For BN (P-6m2), the strain along [0001] under uniaxial stress is to be found at which the volume per atom equals 8.76 Å³ within 0.01 Å³. To this end, a series of calculations is performed in VASP with LDA. Runs were possible at 0, +0.5, +1 and +1.5 % only, and the discussion below is confined to these settings.

Beginning at 0 %, the first run returns 8.63 Å³. At +0.5 %, the calculation gives 8.67 Å³. This setting was selected because the preceding value was too low and because stretching a crystal usually gives it more volume.

Drawing a straight line through the two most recent results, the target would be met at approximately +1.63 %. The calculation is therefore made at +1.5 %, the nearest available setting, and gives 8.76 Å³. This is sufficiently close to the target value of 8.76 Å³, and the search ends here.